The aim is to find which of 9 crystals that contain tin has a bulk modulus of 116.03 GPa, to within 5.00 GPa. The bulk modulus is calculated for one candidate at a time with HSE06 in the unnamed code. The candidates and their volume per atom, as obtained in earlier calculations, are tabulated below.

\begin{tabular}{lr}
\hline
candidate & volume per atom (Å³) \\
\hline
SiGe2Sn3N8 (Cm) & 11.146 \\
CeSnO4 (R-3m) & 11.982 \\
PdSn2 (fluorite) & 22.504 \\
RhSn2 (fluorite) & 21.019 \\
Si2GeSn3N8 (Cm) & 10.861 \\
SnO2 (fluorite) & 10.717 \\
BaSnO3 (cubic perovskite) & 14.002 \\
Ge3Sn3N8 (Imm2) & 11.444 \\
Si3Sn3N8 (Imm2) & 10.578 \\
\hline
\end{tabular}

Previous results show a tendency, within crystals that contain tin, for a larger volume per atom to go with a lower bulk modulus. This informs the order in which candidates are examined.

The first candidate is Si3Sn3N8, whose bulk modulus comes out at 244.73 GPa. The result lies above the target. The next choice, RhSn2, has a larger volume per atom of 21.019 Å³ and gives 117.85 GPa. This meets the target of 116.03 GPa to within tolerance, and the search among the crystals ends.